I searched for the biaxial strain in the (100) plane that gave Zr2Ni (I4/mcm) a mean nearest-neighbour distance of 2.694 Å within 0.002 Å, calculating each setting with EAM in LAMMPS. The set of settings open to calculation was -1.5, 0, +1.5 and +3 %, and nothing else.

Starting at 0 %, I got 2.685 Å. With the result too low, I used the fact that stretching a crystal usually moves its atoms apart to pick the side of the next step. +1.5 % gave 2.694 Å. That was within the tolerance of the target, so the search stopped there.